Let us find the pressure at which LiBr (rock salt) reaches an elastic constant C44 of 34 GPa, to within 1 GPa. We try settings one at a time, calculating each with Quantum ESPRESSO 7.5 at the PBEsol level. Only the settings 0, 5, 10 and 15 GPa are open to us, so we work with these.

The first run, at 0 GPa, gives 20 GPa.

We began at one end of the range and got a value below the target. The search can only continue in one direction now. Trying 10 GPa gives 31 GPa.

A straight line through the last two runs reaches the target at about 12.7 GPa. The nearest available setting is 15 GPa, and it gives 36 GPa.

The target of 34 GPa lies between the results for 10 GPa and 15 GPa, which are neighbours among the available settings, but neither result is within the tolerance. The closest is 15 GPa, with 36 GPa. A straight line between the two results would reach the target at about 13.0 GPa.

To keep track of the steps, the following table gives each run in turn, starting with the first.

| pressure (GPa) | C44 (GPa) |
|---|---|
| 0 | 20 |
| 10 | 31 |
| 15 | 36 |